Which of 8 crystals that contain selenium has a maximum zone-centre phonon frequency without LO shift of 187.60 cm⁻¹, within 6.00 cm⁻¹? The maximum zone-centre phonon frequency without LO shift is calculated with PBEsol in VASP 6.6.1, one candidate at a time. The following table lists the mean nearest-neighbour distance of each candidate, taken from earlier calculations.

```
candidate   structure  mean nearest-neighbour distance (Å)
LiSbSe2          P3m1                                2.640
Zn2HgTe2Se      I-4m2                                2.590
HgSnTeSe         Pmm2                                2.838
Zn3SeS2          Imm2                                2.338
TaSeN          P2_1/c                                2.222
Ba5Se4S          Immm                                3.234
Zn5TeSeS3        Imm2                                2.387
K4TiSe4         P-43m                                2.782
```

Since earlier results for crystals that contain selenium show that those with a larger mean nearest-neighbour distance mostly have a lower maximum zone-centre phonon frequency without LO shift, the mean nearest-neighbour distance of each candidate offered a guide to where its maximum zone-centre phonon frequency without LO shift would lie.

K4TiSe4 is calculated first. Its maximum zone-centre phonon frequency without LO shift is 334.80 cm⁻¹.

The result is too high. Turning to a larger mean nearest-neighbour distance, the next candidate is Ba5Se4S (3.234 Å), which gives 191.48 cm⁻¹.

This crystal is the one that was looked for, and the search ends after two runs.